### The volume per atom of BaSrTe2 (R-3m) as a function of strain along [11-20] under uniaxial stress

The aim is to find the strain along [11-20] under uniaxial stress that brings the volume per atom of BaSrTe2 (R-3m) to 40.3 Å³, within 0.1 Å³. Each run is an HSE06 calculation in VASP 6.6.1. For reference, the available settings are -1.5, 0, +1.5 and +3 %, and no others.

The first run, at 0 %, gives 40.5 Å³. So far the result is too high, and stretching a crystal usually gives it more volume. The search therefore continues with -1.5 %, and the value becomes 40.3 Å³. With this, the target of 40.3 Å³ is reached within the tolerance, and no further runs are needed.